This memo tracks a search through 9 single layers for an ionisation energy of 6.29 eV, within 0.08 eV. Each candidate is run separately with PBEsol in Quantum ESPRESSO 7.5. All structures used here come from an earlier relaxation with LDA.

Earlier calculations give the following band gap for each candidate.

```
candidate,band gap (eV)
PbIBr,2.330
GeS,1.181
PbI2,2.455
Pb2SeS,1.288
PbBr2,2.693
GeSe,0.804
Cd2SeS,0.410
SnO,3.023
Pb4I7Br,2.448
```

Earlier results for single layers show that a larger band gap mostly goes with a higher ionisation energy. We use that to guide the choice.

The first candidate is GeSe, and its ionisation energy comes out at 4.17 eV. The result is below target, so a larger band gap is called for. PbBr2 has 2.693 eV and comes out at 6.84 eV. Linear estimate from the last two results: a band gap of about 2.304 eV. Among the candidates left, PbIBr is closest (2.330 eV) and gives 6.34 eV. Done. PbIBr gives 6.34 eV, close enough to 6.29 eV, and it took three runs.